Which of 8 crystals that contain germanium reaches a minimum direct gap of 1.12 eV, within 0.10 eV? To answer this, I computed the minimum direct gap of one candidate at a time with LDA in SIESTA 5.4.2. The volume per atom of every candidate is known from earlier calculations and is given in the following table.

| candidate | volume per atom (Å³) |
|---|---|
| GeS2 (P3_121) | 21.671 |
| SiGeN2 (R3m) | 12.899 |
| ZrGeO4 (I4_1/a) | 10.232 |
| Y2Ge2O5 (P-3m1) | 14.088 |
| GeBiSbS4 (R3m) | 22.496 |
| Si2GeN4 (P2_1/m) | 10.954 |
| BaGeCO (P3m1) | 17.200 |
| CdGe2SnO7 (C2) | 12.658 |

Within crystals that contain germanium, earlier calculations show that the minimum direct gap mostly moves against the volume per atom, such that a larger volume per atom means a smaller minimum direct gap. The search followed this trend.

My first calculation was for SiGeN2, giving 2.14 eV.

Since the result is above the target, the next candidate was BaGeCO, with a larger volume per atom of 17.200 Å³. This gave 1.15 eV.

With this result inside the tolerance, I identified this crystal as the one sought.